Which of 10 films with (001) faces that contain oxygen has a surface energy of 2.0 J/m², within 0.1 J/m²? We calculate the surface energy candidate by candidate with rigid-ion Morse in LAMMPS 22 Jul 2025. Earlier calculations give the mean nearest-neighbour distance for every candidate, as the following table shows.

```
candidate	crystal structure	film	mean nearest-neighbour distance (Å)
LiFeO2(001)	I4_1/amd	4.2 Å	2.00
MgGeO3(001)	Pnma	9.9 Å	1.90
Li2O(001)	Pnma	5.8 Å	1.93
SnO2(001)	Fd-3m	11.2 Å	2.03
NiO(001)	rock salt	6.3 Å	2.09
LiScO2(001)	P4_12_12	6.6 Å	1.97
SiO2(001)	rutile	6.7 Å	1.63
MgO(001)	rock salt	12.6 Å	2.12
ScAlO3(001)	C2/m	6.4 Å	1.90
LiAlO2(001)	P4_12_12	9.4 Å	1.75
```

Among films with (001) faces that contain oxygen, a larger mean nearest-neighbour distance has mostly gone together with a lower surface energy in earlier results, and the search makes use of this.

The first candidate is MgO(001), and its surface energy comes out as 1.1 J/m². The result lies below the target. We move to a smaller mean nearest-neighbour distance and choose MgGeO3(001) (1.90 Å), which yields 2.0 J/m². This crystal matches the target of 2.0 J/m², and the search stops after two runs.